## Selecting from crystals that contain molybdenum a crystal with a required minimum direct gap

The target is a minimum direct gap of 1.73 eV, within 0.03 eV, among 10 crystals that contain molybdenum. Calculations with GLLB-SC in GPAW 26.7.0 were done for one candidate at a time. The crystal structures had already been relaxed with rev-vdW-DF2 before these calculations were done. Below is a table of the candidates with their mean atomic mass, which is already known.

```
candidate,mean atomic mass (u)
W2Mo2Te5S3 (Pm),107.8
MoTeSe (C2/m),100.8
MoSe2 (P6_3/mmc),84.6
WMoTe2Se2 (P-6m2),115.5
WMoTe4 (P-3m1),131.7
MoTeSe (P6_3mc),100.8
WMo3Se8 (Pmm2),92.0
W3MoSe3S5 (Pm),87.1
W3MoSe8 (Pmm2),106.6
Mo4Te7Se (Pm),113.0
```

Earlier results for crystals that contain molybdenum show that those with a higher mean atomic mass mostly have a smaller minimum direct gap, and this was used to guide the choice of candidates. The first candidate is W2Mo2Te5S3, and its minimum direct gap comes out as 0.39 eV. The result falls short of the target, so MoSe2 was chosen for its lower mean atomic mass (84.6 u). It gives 1.80 eV. The last two results give a linear estimate of about 85.8 u for the mean atomic mass. Among those left, W3MoSe3S5 comes nearest at 87.1 u, and its result is 1.77 eV. As this is too high, a crystal with a higher mean atomic mass was needed, and MoTeSe (C2/m), at 100.8 u, gives 1.33 eV. A linear estimate based on the last two results suggests a mean atomic mass of about 88.3 u. Of the remaining crystals, WMo3Se8 (92.0 u) lies nearest to this, and its result is 1.56 eV. The search therefore ended without a match. On the basis of the results so far and the rule guiding the search, the crystal being sought should have a mean atomic mass between 87.1 u and 92.0 u, yet none of the untried candidates falls within that range. The closest result was that of W3MoSe3S5, at 1.77 eV.